# Finding the biaxial strain in the (10-10) plane for a set volume per atom in TiWC (P3m1)

This entry finds the biaxial strain in the (10-10) plane at which the volume per atom of TiWC (P3m1) reaches 12.814 Å³, within 0.030 Å³. Calculations with SevenNet-0 in SevenNet supply each value. Only the settings -2, -1, 0, +1 and +2 % are available for this search.

Starting at −2 %, the calculation gives 12.662 Å³. So far the result is too low, and stretching a crystal usually gives it more volume. The next run therefore uses −1 % and yields 12.819 Å³.

This result is close enough to 12.814 Å³, and the search ends after two runs. Interpolation between the runs places exactly 12.814 Å³ at about −1.03 %.